Finding the biaxial strain in the (0001) plane that gives Zn4CdS5 (R3m) a chosen strain normal to the plane

Calculations with PET-OMAD-S in UPET are used to find out at which biaxial strain in the (0001) plane the strain normal to the plane of Zn4CdS5 (R3m) equals -1.584 %, within 0.200 %. Only the following settings are available for runs: -2.4, -1.2, +1.2 and +2.4 %.

The run at -2.4 % comes first and gives 1.614 %. Here a crystal that is stretched in a plane usually gets thinner across it. With the value so far too high, that places the next run at -1.2 %, and the result there is 0.796 %. If the value changes linearly, the target lies at about +2.3 %. So we take +2.4 %, the nearest setting, and find -1.526 %. That is within the tolerance, and the search is complete.